For CsCl (CsCl type), I want the share of Cl replaced by I that puts the Poisson's ratio at 0.2468, within 0.0005. The runs use PBEsol in VASP. I can give results for 0, 25, 50, 75 and 100 % only, since these are the settings at which runs are possible.

At 100 %, the first result is 0.2440. The first run uses the setting at one end of the range and gives a value that is too low. Only settings on one side remain, so 75 % comes next. It gives 0.2465. It meets the target of 0.2468 within the tolerance, so I made no further runs.